Among 13 crystals of space group Pm that contain sulfur, one with a minimum direct gap of 0.32 eV within 0.03 eV is sought. The calculations use rev-vdW-DF2 in Quantum ESPRESSO 7.5, one candidate at a time.

Each candidate's volume per atom, taken from earlier calculations, appears in the following table.

| candidate | volume per atom (Å³) |
|---|---|
| WMoSe2S2 | 19.2 |
| Pb8Se5S3 | 28.3 |
| Ge3PbSe3S | 24.2 |
| Ge2Sn2TeS3 | 25.1 |
| ZrSeS2 | 22.2 |
| GeSnPb2S4 | 24.3 |
| Sn2Pb2Se3S | 27.9 |
| Ge2Sn2TeSe2S | 26.4 |
| Mo4Te7S | 24.7 |
| Mo4Te4Se3S | 22.7 |
| Ge8Te2Se3S3 | 23.8 |
| GaIn3Se2S2 | 26.9 |
| Ge3SnAsS2Cl | 23.6 |

Guiding the choice is a rule from earlier results for crystals of space group Pm that contain sulfur: as volume per atom rises, minimum direct gap mostly falls. Starting with Ge3PbSe3S, the calculation gives 0.85 eV. Since the result is too high, Pb8Se5S3 is chosen next for its larger volume per atom of 28.3 Å³, and it gives 0.33 eV. This crystal is the one that was looked for, and the search ends here.